Which pressure gives NiCu (R-3m) a lattice parameter c of 12.3747 Å, within 0.0050 Å? Runs with PBE in VASP 6.6.1 settle this. Restrict the search to 0, 1.5, 3 and 4.5 GPa, since these are the only settings at which runs can be carried out.

We start at 0 GPa and obtain 12.4132 Å. At present the value is too high. It is known that pressure usually shortens the lattice parameters, so the search moves to 1.5 GPa. This gives 12.3761 Å. The result agrees with the target of 12.3747 Å within the tolerance, so no further runs are needed.